## The density of states near the Fermi level of crystals with the hcp structure: locating a target value

Calculations with PBE+D3(BJ) in VASP are used to search 8 crystals with the hcp structure for one with a density of states near the Fermi level of 0.393 states/eV per atom, within 0.009 states/eV per atom. Only one candidate is calculated at a time. Earlier calculations give the volume per atom of the candidates, which is tabulated below.

| candidate | volume per atom (Å³) |
|---|---|
| Sn | 26.523 |
| Li | 18.174 |
| Mg | 21.629 |
| Tl | 29.595 |
| Bi | 30.206 |
| Cd | 21.251 |
| Ag | 16.926 |
| Al | 15.921 |

For crystals with the hcp structure, earlier results indicate that the density of states near the Fermi level is mostly higher where the volume per atom is larger. This trend is used in choosing the next candidate.

The first candidate chosen is Li. Its density of states near the Fermi level is calculated as 0.473 states/eV per atom.

As the result is too high, Al is taken next, its volume per atom of 15.921 Å³ being smaller. The calculation gives 0.402 states/eV per atom.

The crystal sought has thus been found, after two runs.